This section describes a search: at which share of Sb replaced by As does the lattice parameter c of Al3GaIn2Sb6 (Cm) come to 11.7599 Å, within 0.0500 Å? The calculations were done with PBEsol, using VASP. Keep in mind that calculations can be run only at 0, 16.7, 66.7, 83.3 and 100 %, so the answer has to be one of these settings.

We start at 0 % and obtain 12.5471 Å. Because the first run already sat at the end of the range and came out too high, every remaining setting lies on one side of it. We therefore continued with 16.7 % and obtained 12.4025 Å. A straight line through the last two runs reaches the target at about 91 %. The nearest available setting is 83.3 %, which gives 11.7836 Å. This is within the tolerance, so the search ends here.

The following table gathers the runs described so far, in the sequence in which they were made.

| share replaced (%) | c (Å) |
|---|---|
| 0 | 12.5471 |
| 16.7 | 12.4025 |
| 83.3 | 11.7836 |